A search was made for the share of Cd replaced by Hg at which the band gap of Mg2Cd3Te5 (I-4m2) equals 0.61 eV to within 0.05 eV, using PBEsol as implemented in the unnamed plane-wave code. Only the settings 0, 16.7, 66.7, 83.3 and 100 % can be examined, as the runs are restricted to these values.

The value obtained at 0 %, the starting point, is 1.25 eV. With the first run placed at one end of the range of settings and its result too high, the remaining candidates all lay on one side, and the following run, at 66.7 %, gave 0.59 eV. This is close enough to the target of 0.61 eV, and the search ended after two runs.